## A chosen band gap sought among sheets that contain chlorine

A crystal with a band gap of 2.034 eV, within 0.100 eV, was sought among 12 sheets that contain chlorine. The band gap was calculated for one candidate after another with PBEsol in Quantum ESPRESSO 7.5. Earlier calculations have already provided the mean nearest-neighbour distance of every candidate. These values are listed here:

\begin{tabular}{lr}
\hline
candidate & mean nearest-neighbour distance (Å) \\
\hline
Cr2Br3Cl3 & 2.383 \\
Zr3Cl2F4 & 2.310 \\
FeRuCl6 & 2.329 \\
NaBiCl4 & 2.714 \\
MnCl2 & 2.510 \\
WNCl & 2.180 \\
HgCl2 & 2.509 \\
VFeCl6 & 2.331 \\
CoCl2 & 2.383 \\
VCrCl6 & 2.330 \\
LaClO & 2.607 \\
HgGeCl6 & 2.356 \\
\hline
\end{tabular}

Earlier results for sheets that contain chlorine show that those with a larger mean nearest-neighbour distance mostly have a larger band gap, and this was used to guide the choice of candidates. For LaClO, the first candidate, the band gap came out as 4.193 eV. The result exceeded the target, and Zr3Cl2F4, whose mean nearest-neighbour distance was 2.310 Å, was chosen for its smaller mean nearest-neighbour distance. It gave 1.282 eV. Too low, so the search moved to a larger mean nearest-neighbour distance, choosing Cr2Br3Cl3 at 2.383 Å. It gave 1.552 eV. From a straight line through the last two results, a mean nearest-neighbour distance of about 2.513 Å would be needed. MnCl2, with 2.510 Å, is the closest of those left and gave 1.562 eV. Based on the runs so far and the rule that guided them, a mean nearest-neighbour distance between 2.510 Å and 2.607 Å would be required. None of the remaining candidates lies in that interval, so the search has been ended. MnCl2 came closest, at 1.562 eV.